Finding a crystal with a chosen band gap among crystals that contain arsenic

Using MS2 in GPAW 26.7.0, we calculate the band gap of 10 crystals that contain arsenic, one at a time, until we find one at 1.3 eV within 0.1 eV. The crystal structures had been relaxed beforehand with PBEsol. The mean atomic mass of the candidates is already available and is listed here.

| candidate | structure | mean atomic mass (u) |
|---|---|---|
| Al2AsP | R3m | 40.0 |
| Al2Ga2SbAs2P | Cm | 62.0 |
| Ta2SbAsO8 | P1 | 57.2 |
| In2AsP | R3m | 83.9 |
| SrAs2O6 | P-31m | 37.1 |
| K5AuAsP | P6_3mc | 62.3 |
| AlGa2As3 | Cm | 65.2 |
| GaIn2SbAs2 | P3m1 | 95.2 |
| Cd2AsCl | P3m1 | 83.8 |
| K4ZnAsP | R3m | 46.8 |

Earlier results show that, for crystals that contain arsenic, the band gap is mostly smaller where the mean atomic mass is higher. This is the rule we use to pick candidates.

First up is Ta2SbAsO8. Its band gap is 2.4 eV.

The result is above the target. We therefore move to a higher mean atomic mass and try Cd2AsCl (83.8 u), which gives 0.0 eV.

Joining the last two results with a straight line points to a mean atomic mass of about 69.4 u. Among the remaining crystals, AlGa2As3 is closest with 65.2 u. It yields 1.2 eV.

That makes this crystal the one we wanted, and the search is done.